Using the unnamed code with PBEsol, we locate the biaxial strain in the (010) plane at which GaAl3N4 (Pm) reaches a band gap of 3.553 eV to within 0.020 eV. The available settings are limited to -2, -1, 0, +1 and +2 %.

Our starting point is 0 %, with a result of 3.477 eV. The result lies below the target, so we probe -2 % to see which way the value moves. This run gives 3.587 eV.

The last two runs define a straight line that meets the target at about -1.4 %. We therefore calculate at -1 %, the nearest option, which gives 3.542 eV. The result meets the target of 3.553 eV within the tolerance, so the search stops after three runs.